## The density of crystals that contain tantalum: a targeted screening

The density of 13 crystals that contain tantalum is to be calculated with PBEsol+D4 in VASP, one candidate at a time, until one meets 16.3 g/cm³ within 0.3 g/cm³.

The table below gives the known mean atomic mass of each candidate.

```
candidate         structure  mean atomic mass (u)
TaP                  I4_1md                   106
TaSi2                P6_222                    79
Ta4O                 P4/mmm                   148
TaTe              CsCl type                   154
TaN               rock salt                    97
TaN               NiAs type                    97
TaSi2                P6_422                    79
ScTaN                 P-3m1                    80
TaN                   P-62m                    97
TaN               CsCl type                    97
TaS2              CdI2 type                    82
TaSe2             CdI2 type                   113
KTaO3      cubic perovskite                    54
```

For crystals that contain tantalum, earlier results indicate that the density is mostly higher where the mean atomic mass is higher, and the search made use of this. The first candidate is TaN (rock salt), whose density comes out as 15.5 g/cm³. This is too low, so a crystal with a higher mean atomic mass comes next: TaP, whose mean atomic mass is 106 u. It gives 11.5 g/cm³. The result for TaP runs against the rule of thumb and away from the target, indicating that the mean atomic mass does not fully determine it. The search proceeds. With the result too low, the search moves to Ta4O, whose mean atomic mass of 148 u is higher, and obtains 16.3 g/cm³. After three runs, Ta4O gives 16.3 g/cm³, which meets the target of 16.3 g/cm³.